**Minimum optical phonon frequency of HfB2 (P6/mmm) versus strain along [0001] under uniaxial stress: search for a target value**

For HfB2 (P6/mmm), the strain along [0001] under uniaxial stress giving a minimum optical phonon frequency of 452.23 cm⁻¹ (within 1.00 cm⁻¹) is determined by AM05 calculations in SIESTA 5.4.2. Runs can be made at 0, +1, +2 and +3 % and at no other settings.

The first run, at 0 %, gives 457.00 cm⁻¹. With the value of the first run too high at the extreme setting, the search can proceed in one direction only. It continues with +1 %, giving 451.65 cm⁻¹. The result meets the target of 452.23 cm⁻¹ within tolerance, so the search stops here, after two runs. Exactly 452.23 cm⁻¹ corresponds, by interpolation, to about +0.89 %.